**Target transverse speed of sound: a search among crystals of two elements**

This workflow searches 12 crystals of two elements for a transverse speed of sound of 0.7 km/s, accepting results within 0.1 km/s. Each candidate is calculated in turn with SevenNet-l3i5 in SevenNet 0.13.0. The table below gives the known mean atomic mass of every candidate.

| candidate | structure | mean atomic mass (u) |
|---|---|---|
| RuSi | CsCl type | 64.6 |
| Gd2O3 | P-4m2 | 72.5 |
| YB6 | Pm-3m | 22.0 |
| In2Ni | I4/mcm | 96.1 |
| SnS2 | Fd-3m | 60.9 |
| TiAg3 | P6_3/mmc | 92.9 |
| CdSe | rock salt | 95.7 |
| FePb2 | I4/mcm | 156.7 |
| CdSe | zinc blende | 95.7 |
| SiC | rock salt | 20.0 |
| MnAu3 | Cu3Au type | 161.5 |
| HfNb2 | cubic Laves | 121.4 |

The choice of candidate is guided by earlier results for crystals of two elements: in these, the mean atomic mass and transverse speed of sound mostly move in opposite directions, so a higher mean atomic mass points to a lower transverse speed of sound.

The search starts with Gd2O3. Its transverse speed of sound comes out at 2.4 km/s.

Since the value is too high, HfNb2 is tried next because of its higher mean atomic mass of 121.4 u. Its result is 0.7 km/s.

With this result inside the tolerance, the crystal sought has been found.